The task for Ga2TeSe (P-6m2) is to find the pressure that brings its lattice parameter a to 3.8681 Å, within 0.0040 Å, using r2SCAN+D3(BJ) calculations in the unnamed code. Only 0, 1, 2, 3 and 4 GPa are available as settings for the runs.

At 1 GPa, the first calculation returns 3.8989 Å. Because pressure usually shortens the lattice parameters, a value that is too high means stepping toward 2 GPa. Result: 3.8773 Å. Right direction, too short a step. Moving on to 3 GPa gives 3.8572 Å. Neither 2 GPa nor 3 GPa comes within tolerance of the target, although the two neighbours bracket 3.8681 Å. Of the two, 2 GPa is closer, at 3.8773 Å. By linear interpolation the target would sit at about 2.5 GPa.